## Tuning the band gap of LaTaO4 (Cmc2_1) by biaxial strain in the (001) plane

For LaTaO4 (Cmc2_1), the biaxial strain in the (001) plane is adjusted until the band gap comes to 3.40 eV, within 0.01 eV. The band gap is calculated with PBE in CP2K 2026.2. Runs are available only at 0, +0.5, +1 and +1.5 %.

Starting at 0 %, the calculation gives 3.45 eV.

The starting setting was the most extreme one available. Its value exceeded the target. Settings on the far side do not exist, so the search moved the other way. With +0.5 %, the value is 3.40 eV. No further runs are needed. The tolerance is met.